**Which of the films that contain potassium meets a target band gap**

Here we search 11 films that contain potassium for a band gap of 2.14 eV, to within 0.20 eV. Each candidate is calculated in turn with PBEsol, using VASP 6.6.1.

The table below shows each candidate's mean nearest-neighbour distance, as found in earlier calculations.

| candidate | crystal structure | film | mean nearest-neighbour distance (Å) |
|---|---|---|---|
| KBrO4(001) | I4_1/a | 9.8 Å | 1.834 |
| K2S3(100) | Cmc2_1 | 7.1 Å | 2.484 |
| KIO3(11-20) | R3m | 12.3 Å | 2.014 |
| K4SeC4S3N4(010) | – | 13 Å, Se at the surface | 1.722 |
| KNaF2(11-20) | R-3m | 7.0 Å | 2.312 |
| K2PdF4(001) | I4/mmm | 12.8 Å | 2.258 |
| KClO3(010) | P2_1/m | 5.6 Å | 1.728 |
| Cs2K(001) | – | 8 Å, Cs at the surface | 4.943 |
| K2S(111) | antifluorite | 17.0 Å | 3.175 |
| K3Sb(110) | Fm-3m | 5.9 Å | 3.506 |
| K2PdO2(010) | Immm | 5.3 Å | 2.199 |

Earlier results for films that contain potassium show that those with a larger mean nearest-neighbour distance mostly have a smaller band gap, which helps guide the choice.

We start with KClO3(010). Its band gap comes out at 5.57 eV. The result is above the target. Moving to a larger mean nearest-neighbour distance, we try K3Sb(110) (3.506 Å), which gives 0.23 eV. A straight line through the last two results puts the target at a mean nearest-neighbour distance of about 2.870 Å. Of the crystals left, K2S(111) comes nearest, at 3.175 Å, and gives 2.18 eV. This crystal fits the target, and the search ends here.